### Dependence of the lattice parameter a of AlAs (rock salt) on share of Al replaced by Ga

This section finds, by PET-OMAD-S calculations in UPET, the share of Al replaced by Ga at which the lattice parameter a of AlAs (rock salt) comes within 0.0030 Å of 5.2592 Å. Calculations are available only at 0, 25, 50, 75 and 100 %.

An initial calculation at 50 % gives 5.2741 Å. The result lies above the target. To find out which way the value moves, a run at 100 % is made, giving 5.3067 Å.

A straight line through the last two runs reaches the target at about 27 %. The nearest available setting is 25 %, which gives 5.2578 Å. The deviation from the target 5.2592 Å is within the tolerance, so the search stops here.